Aim: among 12 crystals of space group R3m, find one with an effective electron mass of 0.19 mₑ, within 0.01 mₑ. Candidates are calculated one by one with PBE in SIESTA.

Values of minimum direct gap for the candidates come from earlier calculations and are given below.

| candidate | minimum direct gap (eV) |
|---|---|
| Al4Sb2AsP | 0.45 |
| Mg2Hg2SeS3 | 0.78 |
| NaLiBrCl | 4.54 |
| Al2In3P5 | 1.19 |
| Al2GaIn4P7 | 0.76 |
| ZnAlInO4 | 1.84 |
| Y3Sc3InN7 | 1.00 |
| HfSiGe4N8 | 1.32 |
| Mg4CdS5 | 2.37 |
| InBN2 | 0.81 |
| Ti2Pt2SiGe | 1.20 |
| MgZn4O5 | 1.11 |

In earlier results for crystals of space group R3m, the effective electron mass was mostly larger where the minimum direct gap was larger. This rule, limited to crystals of space group R3m, informs the selection.

The first candidate is Mg4CdS5, with an effective electron mass of 0.24 mₑ.

Above the target, so the search moves to a smaller minimum direct gap. ZnAlInO4, with 1.84 eV, gives 0.24 mₑ.

Since the value is too high, HfSiGe4N8 is chosen for its smaller minimum direct gap of 1.32 eV. Its result is 0.19 mₑ.

This crystal is the one sought. The search is complete after three runs.